### Target maximum zone-centre phonon frequency without LO shift within crystals of space group P2_1/c: candidate search

Among 8 crystals of space group P2_1/c, one with a maximum zone-centre phonon frequency without LO shift of 396.3 cm⁻¹ within 20.0 cm⁻¹ is searched for. Each candidate is calculated in turn with SevenNet-0 using SevenNet. From previous calculations, the volume per atom is available for each candidate. These values are given below.

| candidate | volume per atom (Å³) |
|---|---|
| Rb2SrSnBr6 | 39.37 |
| LuTaO4 | 12.52 |
| TaNO | 10.92 |
| LuScAl2S6 | 20.22 |
| NiPdGe2 | 15.13 |
| TiO2 | 9.92 |
| Na2CuSi2O6 | 13.46 |
| NbAlO4 | 9.58 |

For crystals of space group P2_1/c, earlier calculations indicate that the maximum zone-centre phonon frequency without LO shift is mostly lower where the volume per atom is larger. Candidates are selected with this in mind.

First, NbAlO4 is calculated. Its maximum zone-centre phonon frequency without LO shift is 758.9 cm⁻¹. This is too high, so a crystal with a larger volume per atom is taken next: LuScAl2S6, with 20.22 Å³. It gives 406.7 cm⁻¹. This matches 396.3 cm⁻¹ within the tolerance, so the search is concluded with this crystal.